## Which strain along [010] under uniaxial stress brings the effective electron mass of BaTiO3 (Amm2) to a set value?

At which strain along [010] under uniaxial stress does the effective electron mass of BaTiO3 (Amm2) reach 0.761 mₑ, within 0.004 mₑ? You answer this with PBEsol calculations in Quantum ESPRESSO 7.5. For this task, you pick your runs from 0, +1, +2 and +3 % and from nothing else.

At 0 %, the first calculation yields 0.711 mₑ. The first value is too low, and the setting behind it already lies at the edge of the range. The remaining candidates all lie on one side, and +2 % comes next. It yields 0.764 mₑ. The value is within the tolerance, and the search ends after two runs.